## Selecting one of the crystals of two elements by effective hole mass

I looked among 13 crystals of two elements for an effective hole mass of 2.62 mₑ, within 0.09 mₑ. The effective hole mass was calculated for one candidate after another, with r2SCAN+rVV10 in VASP 6.6.1.

I start from the band gaps obtained in earlier calculations, which the table below gives for each candidate.

\begin{tabular}{lrr}
\hline
candidate & structure & band gap (eV) \\
\hline
CsF & rock salt & 6.066 \\
Si3N4 & P6\_3/m & 4.959 \\
PdO2 & CdI2 type & 1.087 \\
GaN & wurtzite & 2.314 \\
HgBr & I4/mmm & 2.101 \\
HgCl & I4/mmm & 2.582 \\
CO2 & Cmce & 7.156 \\
MoSe2 & P6\_3/mmc & 0.978 \\
GeH & P-3m1 & 1.274 \\
SiSe2 & CdI2 type & 0.704 \\
Si5Sn & P2\_1/m & 0.338 \\
InCl & I4/mmm & 1.845 \\
SiC & wurtzite & 2.607 \\
\hline
\end{tabular}

For crystals of two elements, earlier results indicate that a larger band gap mostly goes with a larger effective hole mass, and I chose the candidates with this in mind. The first candidate is GaN, and its effective hole mass comes out as 0.43 mₑ. That is too low, so I turned next to a crystal with a larger band gap: CO2, whose band gap is 7.156 eV. It gives 2.58 mₑ. So this is the crystal that the search was meant to find, reached after two runs.